We want the volume per atom of FeNiPdPt (Pmm2) to be 13.299 Å³, within 0.020 Å³, and vary the biaxial strain in the (100) plane to get there. The calculations use MACE-MPA-0 in MACE 0.3.16. Only the following settings can be run: -3.6, -2.4, -1.2 and 0 %.

The first run, at −1.2 %, gives 13.613 Å³. So far the result is too high. From physics we know that stretching a crystal usually gives it more volume. Following that, the next run is at −2.4 %, which gives 13.463 Å³.

A straight line through the last two runs reaches the target at about −3.7 %. The nearest available setting is −3.6 %, which gives 13.309 Å³. The result falls within the tolerance. No further runs are needed.

Below is the full list of runs, in the same order as they were made.

```
strain (%)  volume per atom (Å³)
−1.2                      13.613
−2.4                      13.463
−3.6                      13.309
```